Among 13 sheets that contain iodine, I searched for one whose band gap is 2.624 eV to within 0.100 eV. Each candidate was calculated separately with PBE in SIESTA.

For each candidate, the mean nearest-neighbour distance from earlier calculations is as follows.

```
candidate	mean nearest-neighbour distance (Å)
Sc2C2IBr	2.1246
FeI2	2.8346
InI	3.2636
NiI2	2.7575
SnI2	3.2352
CrI2	2.7740
Co2ICl3	2.4898
CdI2	3.0462
HgI2	3.0706
SnPbI4	3.2498
Zn2PI	2.4467
PbI2	3.2867
Ni2CuI6	2.7584
```

To choose among the candidates, I rely on earlier results for sheets that contain iodine, which show that those with a larger mean nearest-neighbour distance mostly have a larger band gap. I started with Ni2CuI6 and obtained 0.000 eV. The result is below the target. Next came InI, with a larger mean nearest-neighbour distance of 3.2636 Å, which gave 2.250 eV. Since the value falls short of the target, I took PbI2, whose mean nearest-neighbour distance is larger at 3.2867 Å. The result was 2.653 eV. This is the crystal the search was meant to find, and no further candidates need checking.